## Finding the biaxial strain in the (0001) plane that gives Ge3Sn (P-3m1) the wanted volume per atom

The question addressed here is at which biaxial strain in the (0001) plane the volume per atom of Ge3Sn (P-3m1) reaches 25.93 Å³, within 0.07 Å³, and calculations with VASP at the PBEsol level are used to answer it. Only the settings -1.6, -0.8, 0, +0.8 and +1.6 % are accessible to the calculations, which restricts the comparison to these points.

The search begins at 0 %, where the result is 25.63 Å³.

The result so far was too low, and since stretching a crystal usually gives it more volume, the next run used +0.8 %, which gave 25.96 Å³. This value is within the tolerance of the target, so no further runs were needed, and the search was complete after two runs.